We searched among 10 crystals of three elements for one with a mean nearest-neighbour distance of 2.59 Å, within 0.03 Å, calculating the mean nearest-neighbour distance with rev-vdW-DF2 in VASP 6.6.1 for one candidate at a time.

As a guide to the search, the table below lists the mean atomic mass of each candidate, which is already known.

```
candidate  structure  mean atomic mass (u)
Ga4Te5Se          Cm                  99.6
In4GeC2          R3m                  79.4
ZnPbO2          R-3m                  76.1
CdGeN2         P-6m2                  53.3
CdFeO2        P4/mmm                  50.1
BAsN2            R3m                  28.4
Ge3Sn5O8          Cm                  58.7
MgCu3O4         I4mm                  34.9
MgSiF6        P4/mmm                  20.8
GePTe3           R-3                  97.3
```

Earlier results for crystals of three elements show that those with a higher mean atomic mass mostly also have a larger mean nearest-neighbour distance, and this trend guided the choice among the candidates. For the first candidate, MgCu3O4, we obtain a mean nearest-neighbour distance of 1.95 Å. This is below the target, so we turned to a crystal with a higher mean atomic mass, namely In4GeC2 (79.4 u), which gives 2.44 Å. A straight line through the last two results puts the target at a mean atomic mass of about 93.0 u. Of the candidates left, GePTe3 comes nearest, with 97.3 u. It gives 2.61 Å. This crystal is therefore the one sought, and the search ended after three runs.